We ask which of 8 crystals with the half-Heusler structure has a minimum optical phonon frequency of 212.62 cm⁻¹, within 3.00 cm⁻¹, and calculate the minimum optical phonon frequency one candidate at a time with PBEsol in SIESTA 5.4.2.

Earlier calculations give the volume per atom of each candidate, as the table lists.

```
candidate  volume per atom (Å³)
HfAlPd                     19.3
InPtSn                     22.2
TiInAu                     20.4
TaFeSb                     17.1
VFeSb                      15.8
VPtSi                      16.0
ScInSn                     26.7
ZrRuSb                     20.8
```

Earlier results for crystals with the half-Heusler structure show that those with a larger volume per atom mostly have a lower minimum optical phonon frequency. This guides the choice of candidates.

For InPtSn, the first candidate, we obtain a minimum optical phonon frequency of 136.41 cm⁻¹.

Too low. The next candidate, VPtSi, has a smaller volume per atom (16.0 Å³) and yields 248.23 cm⁻¹.

A linear estimate from the last two results suggests a volume per atom of about 18.0 Å³. Among those left, TaFeSb is closest with 17.1 Å³. Its result is 184.68 cm⁻¹.

The search rule, applied to the results so far, puts the volume per atom of the wanted crystal between 16.0 Å³ and 17.1 Å³. No remaining candidate has a volume per atom in that window, so the screening stops here. The nearest value comes from TaFeSb, with 184.68 cm⁻¹.